Exercise: at which biaxial strain in the (11-20) plane does the minimum direct gap of AlN (wurtzite) reach 5.684 eV, within 0.008 eV? Calculations with HSE06 in VASP 6.6.1 answer this. The structures had been relaxed beforehand with a different method, r2SCAN. Only the settings -2.25, -1.5, -0.75 and 0 % can be used for runs.

At −2.25 %, the first run gives 5.777 eV.

Result of the first run: too high, at the end of the range. Hence the search continues on the one remaining side, with −0.75 %, which gives 5.680 eV.

This matches 5.684 eV within the tolerance, which ends the search.